Target: a transverse speed of sound of 11.89 km/s ± 0.40 km/s, sought among 16 elemental crystals. Each candidate is a separate PET-OMat-S calculation in UPET 0.3.1. The table below lists the volume per atom of each candidate, taken from earlier calculations.

| candidate | structure | volume per atom (Å³) |
|---|---|---|
| Fe | bcc | 11.39 |
| Ru | hcp | 13.77 |
| Hf | P6/mmm | 22.26 |
| Mn | fcc | 11.18 |
| Sc | fcc | 24.66 |
| Hf | fcc | 22.40 |
| Sn | I4/mmm | 27.77 |
| Pt | hcp | 15.73 |
| Ag | fcc | 17.86 |
| Mg | fcc | 22.85 |
| C | R-3 | 5.67 |
| S | Pm-3m | 17.23 |
| C | diamond | 5.71 |
| As | Pm-3m | 20.38 |
| Mg | hcp | 22.67 |
| Ni | hcp | 10.81 |

Among elemental crystals, a larger volume per atom has mostly gone with a lower transverse speed of sound in earlier results. The search used this as a guide. The first candidate is Sc, with a transverse speed of sound of 2.60 km/s. Too low. Moving to a smaller volume per atom, the search takes C (R-3), at 5.67 Å³, which returns 11.58 km/s. The result lies within the tolerance, which makes this the crystal being looked for.